### Identifying a crystal with a required change in volume per atom among tantalum-doped crystals

The aim of this search is to identify, among 13 tantalum-doped crystals, one whose change in volume per atom equals 1.6 % to within 0.1 %. Each candidate was calculated individually with the unnamed plane-wave code at the r2SCAN+D3(BJ) level. The following table lists, for each candidate, the distance to the site's neighbours established in earlier calculations.

| candidate | crystal structure | defect | mean distance to neighbours (Å) |
|---|---|---|---|
| Ba2ZrO4 | I4/mmm | Ta-doped, cell of 35 atoms | 2.0174 |
| TiSnSe2S2 | P3m1 | Ta-doped, cell of 24 atoms | 2.5360 |
| LuVO4 | I4_1/a | Ta-doped, cell of 24 atoms | 1.8623 |
| HfTe2 | CdI2 type | Ta-doped, cell of 27 atoms | 2.8203 |
| Mg3Nb6O11 | P-3m1 | Ta-doped, cell of 40 atoms | 2.1080 |
| Zr2TiSe4S2 | P3m1 | Ta-doped, cell of 36 atoms | 2.5949 |
| Hf3Te2S4 | P3m1 | Ta-doped, cell of 36 atoms | 2.5097 |
| InSb | zinc blende | Ta-doped, cell of 32 atoms | 2.7320 |
| TiTe2 | CdI2 type | Ta-doped, cell of 27 atoms | 2.7831 |
| SrZrTeO6 | P312 | Ta-doped, cell of 54 atoms | 2.0025 |
| Sr2TiO4 | I4/mmm | Ta-doped, cell of 63 atoms | 1.9694 |
| InSe | P6_3/mmc | Ta-doped, cell of 32 atoms | 2.5829 |
| NbS2 | CdI2 type | Ta-doped, cell of 27 atoms | 2.4473 |

Previous results for tantalum-doped crystals show a general tendency for the change in volume per atom to be smaller when the distance to the site's neighbours is larger, and candidates were chosen with this in mind.

We began with Ta-doped NbS2, obtaining a change in volume per atom of 0.2 %. The value lies below the target. The next candidate, Ta-doped Sr2TiO4, has a smaller distance to the site's neighbours of 1.9694 Å and yields 0.9 %. Being below the target, this result points to a smaller distance to the site's neighbours. Ta-doped LuVO4, with 1.8623 Å, was therefore calculated next and gives 1.6 %. With a value of 1.6 %, Ta-doped LuVO4 meets the target of 1.6 % after three runs.